The task is to find the shear strain between [100] and [001] at which BaTiO3 (Amm2) has a band gap of 2.738 eV, allowing a deviation of 0.007 eV. To do so, we perform calculations with r2SCAN in the unnamed code. The available settings are limited to 0, +1.12, +2.25 and +3.38 %, and the answer must be sought among these.

A first calculation is made at 0 %. The result is 2.658 eV. With the first run at an end of the range and its result too low, the remaining candidates lie on one side. +1.12 % is run next and gives 2.739 eV. This lies within the tolerance, and we stop the search at this point. Interpolation between the runs places the exact value of 2.738 eV at about +1.11 %.